## The share of Mg replaced by Cd that gives Mg5ZnO6 (C2/m) a chosen mean nearest-neighbour distance

The target is a mean nearest-neighbour distance of 2.15 Å for Mg5ZnO6 (C2/m), within 0.01 Å. The setting to vary is share of Mg replaced by Cd. Each run uses revPBE in SIESTA. The settings at which a calculation may be performed are restricted to 0, 40, 60, 80 and 100 %.

Start at 80 %. The result is 2.26 Å. The value is too high. With one run, the direction is open. A second run at 40 % yields 2.17 Å. The direction was right. The step was too short. So 0 % is next, and it gives 2.15 Å. The value is close enough to the target. No further runs are needed.